**Matching a wanted mean nearest-neighbour distance across crystals that contain hafnium**

Among 11 crystals that contain hafnium, we look for one with a mean nearest-neighbour distance of 2.0027 Å, to within 0.0200 Å. Candidates are calculated one after another with SevenNet-0 in SevenNet 0.13.0.

For all candidates, the mean atomic mass is known in advance:

```json
[
  {"candidate": "Ba3Zr2HfO9", "structure": "P4/mmm", "mean atomic mass (u)": 61.13},
  {"candidate": "Hf3Al3C5", "structure": "P6_3/mmc", "mean atomic mass (u)": 61.50},
  {"candidate": "HfGeO4", "structure": "P-3m1", "mean atomic mass (u)": 52.52},
  {"candidate": "Ca2ZrHfO6", "structure": "Fm-3m", "mean atomic mass (u)": 44.59},
  {"candidate": "ZrHfGe2O6", "structure": "R3m", "mean atomic mass (u)": 51.10},
  {"candidate": "ZrHf3S8", "structure": "Amm2", "mean atomic mass (u)": 73.60},
  {"candidate": "ZrHfSi2O8", "structure": "Immm", "mean atomic mass (u)": 37.82},
  {"candidate": "HfTi2NbO8", "structure": "C222", "mean atomic mass (u)": 41.26},
  {"candidate": "ZrHf2SnO8", "structure": "I-42m", "mean atomic mass (u)": 57.91},
  {"candidate": "ZrHfCo4Si4", "structure": "C2/m", "mean atomic mass (u)": 61.78},
  {"candidate": "HfSi3O8", "structure": "P3", "mean atomic mass (u)": 32.56}
]
```

Earlier results for crystals that contain hafnium show that those with a higher mean atomic mass mostly have a larger mean nearest-neighbour distance. This guides the choice of the next candidate.

1. The first candidate is Ca2ZrHfO6, with a mean nearest-neighbour distance of 2.2292 Å.
2. The value exceeds the target. A crystal with a lower mean atomic mass is next, HfSi3O8 with 32.56 u, and it gives 1.6503 Å.
3. A straight line through the last two points reaches the target at a mean atomic mass near 39.88 u. Closest among the rest is HfTi2NbO8, with 41.26 u, giving 1.9999 Å.

This is the crystal sought. It was found after three runs.